The question here is at which strain along [010] under uniaxial stress the volume per atom of Al2Ga2AsP3 (Fmm2) reaches 21.63 Å³, within 0.02 Å³. I answered it with PBE calculations in the unnamed code. I should say that runs are possible at -1, 0, +1 and +2 % and at nothing in between.

At 0 %, the first calculation gave 21.52 Å³.

Up to now the value is too low. It is known that stretching a crystal usually gives it more volume. Following that, the search moves on to +1 %, where the result is 21.64 Å³. This result is close enough to 21.63 Å³, so no further runs are needed. The search took two runs in total.